This search looks for the share of Te replaced by S at which the bulk modulus of Zn4Te3Se (P-43m) comes to 66 GPa, within 1 GPa, using PBEsol in VASP. The search is limited to the settings 0, 33.3, 66.7 and 100 %.

The search begins at 33.3 %, with a result of 59 GPa.

Too low, and with only one run the right direction is unclear, so we probe 100 %, which returns 75 GPa.

The last two runs, joined by a straight line, point to roughly 62 %. At 66.7 %, the nearest available setting, the result is 66 GPa.

The target of 66 GPa is met within the tolerance, so no further run is needed.